Among 14 silicon-doped crystals, one with a substitution energy of 1.31 eV to within 0.10 eV is sought. Each candidate in turn is calculated with r2SCAN in GPAW 26.7.0. For each candidate the change in volume per atom is already known from earlier work of this kind and appears in the table that follows.

| candidate | crystal structure | defect | change in volume (%) |
|---|---|---|---|
| Na3P | P6_3/mmc | Si-doped, cell of 24 atoms | 2.79 |
| YAl2 | cubic Laves | Si-doped, cell of 24 atoms | −1.05 |
| Ge | diamond | Si-doped, cell of 32 atoms | −0.44 |
| NbAsO5 | P4/nmm | Si-doped, cell of 28 atoms | −1.50 |
| BaGa2H2 | P-3m1 | Si-doped, cell of 30 atoms | −0.75 |
| AlF3 | R-3c | Si-doped, cell of 32 atoms | 1.63 |
| GaB2As3 | P3m1 | Si-doped, cell of 24 atoms | 4.11 |
| YAl2Ge2 | P-3m1 | Si-doped, cell of 30 atoms | −0.29 |
| B3AsP2 | Pmm2 | Si-doped, cell of 24 atoms | 3.96 |
| GaAlAs2 | P2/m | Si-doped, cell of 32 atoms | −0.25 |
| AlGa3SbAs3 | Pmm2 | Si-doped, cell of 32 atoms | −0.07 |
| AlGaIn2As4 | P3m1 | Si-doped, cell of 32 atoms | 0.16 |
| CaCuP | P6_3/mmc | Si-doped, cell of 24 atoms | 1.16 |
| Al2In2AsP3 | Pm | Si-doped, cell of 32 atoms | −0.21 |

Since earlier results for silicon-doped crystals mostly pair a larger change in volume per atom with a higher substitution energy, the candidates are chosen accordingly. First, Si-doped AlGaIn2As4 is calculated. Its substitution energy comes out as 1.90 eV. To bring the value down, a crystal with a smaller change in volume per atom is needed. Si-doped YAl2Ge2, with −0.29 %, gives 0.12 eV. The last two results, joined by a straight line, point to a change in volume per atom of about 0.01 %. The next candidate is Si-doped AlGa3SbAs3, whose change in volume per atom of −0.07 % comes closest, and it gives 1.72 eV. The value exceeds the target, so the search moves to a smaller change in volume per atom, taking Si-doped GaAlAs2 (−0.25 %). Its result is 1.31 eV. With this result the search is complete after four runs, and this crystal is the one sought.